For YAuO2 (R-3m), the aim is a density of 7.9 g/cm³, within 0.1 g/cm³. The question is what share of O replaced by S gets there, and r2SCAN calculations in the unnamed code answer it. Not every setting is open to calculation. Runs can be carried out at 0, 25, 50 and 100 % only.

At 25 %, the starting point, the result is 7.4 g/cm³. Since the result falls short and one run cannot tell the direction, another run at 0 % is made. The result is 8.0 g/cm³. That is within the tolerance, so the search ends after two runs. Interpolated between the calculated points, the setting for exactly 7.9 g/cm³ comes to about 4.2 %.